## Searching among crystals of space group Imm2 for a chosen minimum direct gap

Here we search 12 crystals of space group Imm2 for a minimum direct gap of 2.1 eV, allowing 0.1 eV. The calculations use PBE in VASP and treat one candidate at a time. We already know the mean atomic mass of each crystal, and the table gives these values.

```
candidate,mean atomic mass (u)
Hf3Ge3N8,61.82
Ge3Sn3N8,49.01
Al5Sb4As,69.69
Zn2CdS3,56.56
Ga4InP5,54.86
Al5Sb2As2P,55.92
BaSi6N8,27.86
Si3Ge3N8,29.59
Zr2HfGeO8,46.80
Al4InSb5,83.15
Al2GaSb2As,73.69
SnSiO4,35.13
```

In earlier results for crystals of space group Imm2, crystals whose mean atomic mass is higher mostly have a minimum direct gap that is smaller. This gives us a reasonable order in which to try the candidates. For SnSiO4, the first crystal we calculate, the minimum direct gap is 2.6 eV. This is too high, so we turn to a crystal with a higher mean atomic mass: Zr2HfGeO8, whose mean atomic mass is 46.80 u. It gives 2.1 eV. This crystal is the one we were looking for, so the search ends here.